**Dependence of the band gap of Cu3AgO2 (R-3m) on pressure**

The aim is the pressure giving Cu3AgO2 (R-3m) a band gap of 0.79 eV, within 0.01 eV, found by PBEsol calculations in VASP. Results are available solely for 0, 4, 8 and 16 GPa.

A first calculation at 0 GPa yields 0.69 eV. Since the result at the extreme setting was already too low, the search continues on the one remaining side with 4 GPa, which gives 0.72 eV. A straight line through the last two runs reaches the target at about 13.3 GPa, and the nearest available setting, 16 GPa, gives 0.79 eV. The result matches the target of 0.79 eV within the tolerance, so the search ends after three runs.